The question here is which of 12 crystals of space group Cm that contain antimony has a bulk modulus of 41.46 GPa, within 1.00 GPa. The bulk modulus is calculated one candidate at a time with PET-OMat-S in UPET. Previous calculations have established the mean nearest-neighbour distance of each candidate. These values are collected here.

| candidate | mean nearest-neighbour distance (Å) |
|---|---|
| AlGa5Sb4As2 | 2.576 |
| Al3Ga3Sb2N4 | 2.080 |
| AlGa6SbAs6 | 2.501 |
| Ga4SbAs2P | 2.460 |
| AlGa2InSb3As | 2.625 |
| Ga5In2Sb5As2 | 2.628 |
| Al5Sb2As2P | 2.494 |
| Al4BiSb3 | 2.709 |
| In8SbP7 | 2.592 |
| Al4SbAsP2 | 2.433 |
| In5Sb2As2P | 2.683 |
| AlGa3In2Sb6 | 2.723 |

The choice of candidates is guided by earlier results for crystals of space group Cm that contain antimony, in which a larger mean nearest-neighbour distance mostly came with a lower bulk modulus. Starting with In5Sb2As2P, we obtain a bulk modulus of 44.05 GPa. Since the value is too high, the next candidate is Al4BiSb3, with a larger mean nearest-neighbour distance of 2.709 Å. Its result is 44.84 GPa. Against expectation, the result for Al4BiSb3 is further off. The mean nearest-neighbour distance is only a rough guide, and the search proceeds. To bring the value down, we go to a larger mean nearest-neighbour distance. The candidate AlGa3In2Sb6, at 2.723 Å, gives 41.23 GPa. This crystal therefore meets the requirement, which completes the search.